A search of crystals that contain zirconium for a prescribed minimum direct gap

The question considered here is which of 12 crystals that contain zirconium has a minimum direct gap of 3.205 eV, within 0.100 eV. The minimum direct gap is calculated for one candidate at a time with optB88-vdW in CP2K 2026.2.

The table below gives, for each candidate, the mean nearest-neighbour distance obtained in earlier calculations.

| candidate | structure | mean nearest-neighbour distance (Å) |
|---|---|---|
| BaZrS3 | P3m1 | 2.70 |
| ZrGeN2 | R-3m | 2.31 |
| Zr3HfSe8 | P-3m1 | 2.69 |
| ZrO2 | I4_1/amd | 2.09 |
| ZrI4 | P2/c | 2.80 |
| ZrNCl | R-3m | 2.35 |
| ZrSe2 | CdI2 type | 2.72 |
| ZrS2 | CdI2 type | 2.58 |
| Sr2ZrO4 | I4/mmm | 2.18 |
| ZrF4 | Ccce | 2.12 |
| BaSrZr2O6 | Fm-3m | 2.28 |
| Ba3Zr2O7 | I4/mmm | 2.29 |

The choice follows a trend seen in earlier results for crystals that contain zirconium, in which a larger mean nearest-neighbour distance mostly goes with a smaller minimum direct gap.

1. The search begins with ZrO2. Its minimum direct gap is calculated to be 4.135 eV.
2. Being too high, this result points to a crystal with a larger mean nearest-neighbour distance. The choice falls on BaSrZr2O6 (2.28 Å), which yields 3.192 eV.

Since this result is within the tolerance, the crystal in question is the one looked for.